For NiCu (Cmmm), the pressure is sought at which the lattice parameter b comes to 4.067 Å (within 0.006 Å). Calculations with EAM in LAMMPS were used for this. Only a fixed set of settings can be used for the runs, namely 0, 3, 6, 9 and 12 GPa.

A first calculation was made at 0 GPa, giving 4.140 Å. The value so far is too high. Since pressure usually shortens the lattice parameters, the next run uses 3 GPa, which gives 4.112 Å. A straight line through the last two runs reaches the target at about 7.8 GPa. The nearest available setting is 9 GPa, which gives 4.055 Å. The results at 3 GPa and 9 GPa bracket the target. A run at 6 GPa, between the two, yields 4.086 Å. Between the adjacent settings 6 GPa and 9 GPa, the result passes through the target of 4.067 Å, but both values miss it by more than the tolerance. The best available setting is therefore 9 GPa, with 4.055 Å. A linear estimate puts the crossing at about 7.8 GPa.